Finding the biaxial strain in the (001) plane that gives Cs2AgBiCl6 (Fm-3m) a chosen density

Runs with r2SCAN in VASP are used to find the biaxial strain in the (001) plane that brings the density of Cs2AgBiCl6 (Fm-3m) to 4.26 g/cm³, within 0.01 g/cm³. The choice is limited to -2.25, -1.5, -0.75 and 0 %, since runs are possible only there.

The first run, at 0 %, gives 4.19 g/cm³. The value so far is too low. Since stretching a crystal usually lowers its density, the next setting is -0.75 %, which gives 4.23 g/cm³. The last two runs, joined by a straight line, point to about -1.31 %. At -1.5 %, the nearest available setting, the value is 4.26 g/cm³. That is close enough to 4.26 g/cm³. The search needed three runs in all.